## Density of InBN2 (P-4m2) as a function of pressure

For InBN2 (P-4m2), the pressure is sought at which the density equals 6.549 g/cm³ within 0.006 g/cm³. All runs use PBEsol in ABINIT 10.8.3. Runs exist for 0, 1.5, 3 and 4.5 GPa only.

A first calculation at 3 GPa returns 6.511 g/cm³. It is known that pressure raises the density. With the current value too low, the next run uses 4.5 GPa and yields 6.553 g/cm³.

With that, the result lies within the tolerance, and the search stops after two runs. Interpolation between the runs places an exact 6.549 g/cm³ at roughly 4.36 GPa.